Search over share of P replaced by Sb for a target volume per atom of NaMgP (P6_3mc)

Runs with MACE-MPA-0 in MACE were carried out on NaMgP (P6_3mc) to find the share of P replaced by Sb that gives a volume per atom of 25.7 Å³, within 0.4 Å³. Only the settings 0, 25, 50, 75 and 100 % are available for the runs.

A first run was made at 75 %, giving 31.0 Å³.

This value is too high, and from a single run the direction of the correction cannot be told, so a second run was made at 100 %. It gave 32.8 Å³.

According to a straight line through the last two points, the target lies at about 1 %. A run at the nearest setting, 0 %, yielded 24.9 Å³.

As the target is enclosed by the runs at 0 % and 75 %, the setting 50 % between them was chosen. It gave 29.2 Å³.

Since the target falls between the values at 0 % and 50 %, a run at 25 %, between the two, was made and gave 27.0 Å³.

Between the neighbouring settings 0 % and 25 %, the results pass the target of 25.7 Å³, yet neither is within the tolerance. It is estimated by linear interpolation that the target is reached at about 10 %. The closest value obtained is 24.9 Å³, with 0 %.